This section looks for the biaxial strain in the (0001) plane at which the volume per atom of Al2PN (P3m1) comes to 15.89 Å³ (to within 0.06 Å³). The calculations use PBE in SIESTA. Only the settings -2.4, -1.2, 0, +1.2 and +2.4 % are available for calculation.

The search starts at 0 %. The result there is 15.45 Å³.

The current value is too low. It is known that stretching a crystal usually gives it more volume, so the appropriate next step is +1.2 %, for which the value is 15.73 Å³.

A straight line through the last two runs reaches the target at about +1.9 %. The nearest available setting is +2.4 %, which gives 16.02 Å³.

The target of 15.89 Å³ lies between the results for +1.2 % and +2.4 %, which are neighbouring settings, yet neither result falls within the tolerance. The closer of the two is +2.4 %, with 16.02 Å³. A straight line between the two results reaches the target at about +1.9 %.